Matching a target volume per atom within a set of crystals that contain iron

Among 14 crystals that contain iron, one with a volume per atom of 13.64 Å³, within 0.20 Å³, is to be found. Candidates are calculated one at a time with revTPSS in VASP 6.6.1.

Listed below is the mean atomic mass of each candidate, known beforehand.

| candidate | structure | mean atomic mass (u) |
|---|---|---|
| Fe3Si | Cu3Au type | 48.9 |
| Fe3Co2Pt | P4/mmm | 80.1 |
| LaFeO3 | R3m | 48.6 |
| NbFeSb | half-Heusler | 90.2 |
| GaFe3 | Cu3Au type | 59.3 |
| FeNi | R-3m | 57.3 |
| CaFeSO | Cmc2_1 | 36.0 |
| Mn2FeSnC | P4/mmm | 59.3 |
| FeNi | CsCl type | 57.3 |
| Mn2FeO4 | spinel | 32.8 |
| NbFeAs | half-Heusler | 74.6 |
| FePt | CsCl type | 125.5 |
| FePd | CsCl type | 81.1 |
| Fe3NiP4 | Pm | 43.8 |

The choice was guided by earlier results for crystals that contain iron: where the mean atomic mass is higher, the volume per atom is mostly larger as well. For Fe3Si, taken first, the volume per atom is 11.03 Å³. Too low. Next comes Fe3Co2Pt, whose mean atomic mass is higher (80.1 u). Result: 11.89 Å³. Since the last value falls short of the target, a candidate with a higher mean atomic mass is chosen. NbFeSb (90.2 u) gives 17.15 Å³. A straight line through the last two results puts the target at a mean atomic mass of about 83.5 u. Of those left, FePd comes nearest (81.1 u) and gives 13.62 Å³. The crystal sought has been found.